At what thickness of a film with (100) faces does the band gap of AlGaO3 (C2/m) come to 4.14 eV, give or take 0.02 eV? This search answers the question with HSE06@PBE calculations run in GPAW. Before these calculations, all structures were relaxed with a different method, PBE. Runs are available at 5.2, 10.4, 15.7 and 20.9 Å and at no other settings.

The first run, at 15.7 Å, gives 4.21 eV. That is above the target. To learn which way to go we need a second point, and at 20.9 Å the result is 4.27 eV. The result went in the wrong direction, so we turn around to 5.2 Å, which gives 3.96 eV. With the target between the values at 5.2 Å and 15.7 Å, the next setting is 10.4 Å, inside that range, and it yields 4.13 eV. The run at 10.4 Å gives 4.13 eV, which meets the target of 4.14 eV. The search took four runs.